### Biaxial strain in the (0001) plane and the minimum optical phonon frequency of WMo2 (CdI2 type): locating a target value

Find the biaxial strain in the (0001) plane for which the minimum optical phonon frequency of WMo2 (CdI2 type) equals 184 cm⁻¹, within 1 cm⁻¹. The calculations use PBEsol and run in VASP. Calculations are available only at -1, -0.5, 0, +0.5 and +1 %.

First, a run at 0 %. This gives 178 cm⁻¹. This is too low. One run does not show which way to go. So a second run is made at -1 %. It gives 184 cm⁻¹. That is within the tolerance, and no further run is needed.